A crystal with a target minimum direct gap among crystals that contain selenium

Among 14 crystals that contain selenium, the aim is one with a minimum direct gap of 2.45 eV, within 0.10 eV. Candidates are calculated one after another with HSE06 in VASP 6.6.1. Structure relaxation was done earlier, with PBEsol. The mean atomic mass of each candidate is already known and is listed below.

```json
[
  {"candidate": "Ge3Sn2Te4Se", "structure": "Cm", "mean atomic mass (u)": 104.47},
  {"candidate": "Zn2CdSeS2", "structure": "I-4m2", "mean atomic mass (u)": 64.38},
  {"candidate": "Cu2HgSnSe4", "structure": "I-42m", "mean atomic mass (u)": 95.28},
  {"candidate": "ZnPbSeS", "structure": "P3m1", "mean atomic mass (u)": 95.90},
  {"candidate": "SnPb2TeSe2", "structure": "Imm2", "mean atomic mass (u)": 136.44},
  {"candidate": "RbMg2AsSe", "structure": "I-4m2", "mean atomic mass (u)": 57.59},
  {"candidate": "Cd2SeS", "structure": "P-4m2", "mean atomic mass (u)": 83.96},
  {"candidate": "AlAgSeS", "structure": "Cc", "mean atomic mass (u)": 61.47},
  {"candidate": "Ca2SeS", "structure": "P-6m2", "mean atomic mass (u)": 47.80},
  {"candidate": "SnPbTeSe", "structure": "R3m", "mean atomic mass (u)": 133.12},
  {"candidate": "Zn2Pb2Te2SeS", "structure": "P3m1", "mean atomic mass (u)": 113.92},
  {"candidate": "Sn4SeS7", "structure": "R3m", "mean atomic mass (u)": 64.85},
  {"candidate": "Y2SeO2", "structure": "I4/mmm", "mean atomic mass (u)": 57.76},
  {"candidate": "ZrCdAu6Se6", "structure": "R3", "mean atomic mass (u)": 132.81}
]
```

Earlier results for crystals that contain selenium point to a rule that holds for most of them: a higher mean atomic mass goes with a smaller minimum direct gap. The candidates were picked on that basis. First candidate: Cu2HgSnSe4, giving 0.31 eV. The value is too low, so a lower mean atomic mass is needed. Ca2SeS, at 47.80 u, gives 3.78 eV. A linear estimate through the last two results puts the mean atomic mass at about 66.00 u. The nearest remaining crystal, Sn4SeS7 at 64.85 u, gives 1.74 eV. The last two results give a linear estimate of about 58.92 u for the mean atomic mass. Among the remaining candidates, Y2SeO2 is nearest at 57.76 u. It gives 3.56 eV. The linear estimate from the last two results is a mean atomic mass of about 62.08 u. The closest remaining candidate is AlAgSeS, at 61.47 u, giving 2.64 eV. Since the value is too high, the next choice is Zn2CdSeS2, whose mean atomic mass is higher at 64.38 u. The result is 2.50 eV. This crystal is the one being sought, so the search ends after six runs.